This search concerned the biaxial strain in the (0001) plane needed for GeSnSe2 (R-3m) to reach a mean nearest-neighbour distance of 2.882 Å, within 0.001 Å. The mean nearest-neighbour distance was calculated with CHGNet 0.3.0, using the chgnet package. The calculations were restricted to the settings -2.4, -1.2, 0, +1.2 and +2.4 %, and no other values were accessible.

The first value obtained, at -2.4 %, was 2.855 Å. Because stretching a crystal usually moves its atoms apart, and the value obtained so far was too low, the appropriate next setting was -1.2 %. It gave 2.865 Å.

A linear estimate from the last two runs put the target at about +0.8 %, so the next run was made at the nearest available setting, +1.2 %. It gave 2.877 Å. Drawing a straight line through the last two results placed the target near +2.2 %. The closest setting available was +2.4 %, and it gave 2.881 Å. Since this fell within the tolerance, the search stopped after four runs.